Which of 8 films with (11-20) faces that contain selenium reaches an ionisation energy of 5.0 eV, within 0.1 eV, is settled by calculation. With PBEsol in VASP, the candidates are treated one at a time.

The table below lists the band gap of each candidate, as known from earlier calculations.

| candidate | crystal structure | film | band gap (eV) |
|---|---|---|---|
| Cd2HgSeS2(11-20) | P3m1 | 8.4 Å | 1.2 |
| Zn2TeSe(11-20) | P3m1 | 10.3 Å | 1.6 |
| NaBiSeS(11-20) | R3m | 8.2 Å | 1.6 |
| Hg5Te3Se2(11-20) | R3m | 6.8 Å | 0.7 |
| NaInSe2(11-20) | R-3m | 6.0 Å | 0.9 |
| CdHg2Se3(11-20) | P3m1 | 6.5 Å | 0.9 |
| MgHgTeSe(11-20) | P3m1 | 4.4 Å | 2.1 |
| Mg3Hg2SeS4(11-20) | R3m | 4.1 Å | 2.1 |

Within films with (11-20) faces that contain selenium, earlier results show a larger band gap mostly paired with a higher ionisation energy, and this is what guides the choice here.

We begin with CdHg2Se3(11-20) and obtain 5.4 eV. To bring the value down, we move to a smaller band gap and take Hg5Te3Se2(11-20), at 0.7 eV. The calculation gives 5.0 eV. With this, the crystal that matches the target of 5.0 eV has been found.